This entry tracks the search for the biaxial strain in the (001) plane that brings the in-plane stress of CuAg4AuSn4 (Pm) to -0.5 GPa, within 0.1 GPa, using PBEsol calculations in VASP. Keep in mind that results exist only at -2, -1, +1 and +2 %.

The first run, at +1 %, gives 0.8 GPa. So far the result is too high. We know that more stretching needs more tensile stress, so the search moves to -1 %. That run gives -0.5 GPa. That is within the tolerance, so the search stops here.